Screening crystals that contain tin for mean nearest-neighbour distance

Which of 11 crystals that contain tin has a mean nearest-neighbour distance of 3.20 Å, within 0.04 Å? The mean nearest-neighbour distance is calculated with SCAN in VASP, one candidate at a time. The table lists the known mean atomic mass of every candidate.

```
candidate         structure  mean atomic mass (u)
SiGe2Sn               I-42d                    73
Si5Sn3                 Cmm2                    62
AuPdSn4              P4/mmm                   130
InSn              CsCl type                   117
Si2GeSnO8              Cmmm                    31
Si3GeSn2               P3m1                    66
Si3Sn2C                P3m1                    56
NiCuPdSn              F-43m                    87
SnPbO3     cubic perovskite                    75
SnPb3Te4               Cmmm                   156
GeSn2C                 P3m1                    81
```

For crystals that contain tin, earlier results link the mean atomic mass to the mean nearest-neighbour distance: where the mean atomic mass is higher, the mean nearest-neighbour distance is mostly larger. The choice of candidates follows this.

The search starts with SnPbO3, which gives 2.21 Å.

The result falls short of the target. SnPb3Te4, whose mean atomic mass is higher at 156 u, follows and gives 3.22 Å.

This is the crystal sought. The search took two runs.